The aim is to find, among 10 point defects in crystals that contain silicon, one with a substitution energy of 0.81 eV to within 0.07 eV. Candidates are calculated one after another using PET-MAD-S 1.6 in UPET 0.3.1. Known from earlier calculations, the change in volume per atom of the candidates is as follows.

| candidate | crystal structure | defect | change in volume (%) |
|---|---|---|---|
| Mo3Si | Fm-3m | In-doped, cell of 32 atoms | 2.01 |
| WSiGe | I4mm | Ga-doped, cell of 27 atoms | -0.08 |
| Li2Si | R-3m | Zn-doped, cell of 24 atoms | -2.17 |
| NiPdSi | Amm2 | As-doped, cell of 27 atoms | 1.04 |
| Si3Ge | P-4m2 | In-doped, cell of 32 atoms | 1.67 |
| W2Si3Ge | Cmmm | V-doped, cell of 24 atoms | -0.89 |
| SiGe2Pb | R3m | Sn-doped, cell of 28 atoms | -0.83 |
| SrAuSi3 | I4mm | As-doped, cell of 25 atoms | 1.44 |
| WSi2 | P6_222 | Ge-doped, cell of 27 atoms | 0.61 |
| Si9Ge | I-4 | Bi-doped, cell of 40 atoms | 1.55 |

For point defects in crystals that contain silicon, earlier results indicate that the substitution energy is mostly higher where the change in volume per atom is larger. This trend guides the choice.

First in line is Sn-doped SiGe2Pb. Its calculated substitution energy is -0.56 eV. Too low a result leads to Bi-doped Si9Ge, a candidate with a larger change in volume per atom (1.55 %). The calculation gives 1.41 eV. A linear estimate puts the target at a change in volume per atom of about 0.83 %. Of the remaining crystals, As-doped NiPdSi is nearest, at 1.04 %, and it yields 1.03 eV. From a straight line through the two latest points, a change in volume per atom of about 0.74 % is expected to meet the target. Next comes Ge-doped WSi2, whose change in volume per atom of 0.61 % is the closest available, with a result of 0.78 eV. Since its value falls within the tolerance, this crystal is the one sought.